This section asks what share of Te replaced by Se brings the lattice parameter c of Mo4Te5S3 (Pm) to 12.8288 Å. A tolerance of 0.0500 Å applies, and the calculations use LDA in SIESTA 5.4.2. No settings other than 0, 20, 60, 80 and 100 % can be run.

The first setting tried is 60 %. It gives 13.0507 Å. The target lies below this value. A second run at 20 % is needed to see which way the value moves. It returns 13.3489 Å. Since the last step went the wrong way, 80 % is tried instead. It gives 12.8267 Å. This meets the target of 12.8288 Å within the tolerance. Three runs were needed in total.